At what biaxial strain in the (0001) plane does the mean nearest-neighbour distance of TiZnO3 (R-3) come to 1.935 Å, give or take 0.002 Å? This search answers the question with rigid-ion Morse calculations run in LAMMPS. Runs are available at -1.2, 0, +1.2 and +2.4 % and at no other settings.

We begin at 0 % and obtain 1.922 Å. The value obtained so far is too low. Since stretching a crystal usually moves its atoms apart, the next run uses +2.4 %, which gives 1.946 Å. From the last two results, a linear estimate places the target at roughly +1.3 %. The run at +1.2 %, the nearest available setting, yields 1.934 Å. This is within the tolerance, so the search is complete.